Searching among crystals that contain aluminium for a chosen density

The question is which of 8 crystals that contain aluminium has a density within 0.200 g/cm³ of 5.585 g/cm³. Calculations with r2SCAN in the unnamed plane-wave code are made for one candidate after another. The following table lists the mean atomic mass, which is known for every candidate.

| candidate | mean atomic mass (u) |
|---|---|
| DyAl (CsCl type) | 95 |
| GdAl7Au3 (R-3c) | 85 |
| AlNiCu2 (P4/mmm) | 53 |
| ScAlO3 (Cm) | 24 |
| Al3In2As2P3 (R3m) | 55 |
| Y6ScAlN8 (C2/m) | 45 |
| ZrTa3Al2C2 (P3m1) | 89 |
| ScAlO3 (R-3c) | 24 |

The choice of candidates rests on earlier results for crystals that contain aluminium. In these, the density is mostly higher where the mean atomic mass is higher. The first calculation is for ScAlO3 (R-3c). It yields a density of 4.230 g/cm³. Being below the target, this calls for a candidate with a higher mean atomic mass. AlNiCu2, at 53 u, gives 7.600 g/cm³. The result is above the target. The next candidate, Y6ScAlN8, has a lower mean atomic mass of 45 u and gives 5.524 g/cm³. With this result, the target of 5.585 g/cm³ is met within the tolerance. The crystal sought has thus been found.